Goal: find the share of Al replaced by In that brings the Poisson's ratio of AlN (zinc blende) to 0.2699 within 0.0040, using PET-OMat-S+D3(BJ) calculations in UPET. Runs are available only at 0, 25, 50, 75 and 100 %.

At 50 % the result is 0.2872. Too high. A single run gives no direction, so I added a run at 0 % and got 0.2365. A straight line through the last two runs reaches the target at about 33 %. The nearest available setting is 25 %, which gives 0.2686. This value is acceptable, and I stopped the search.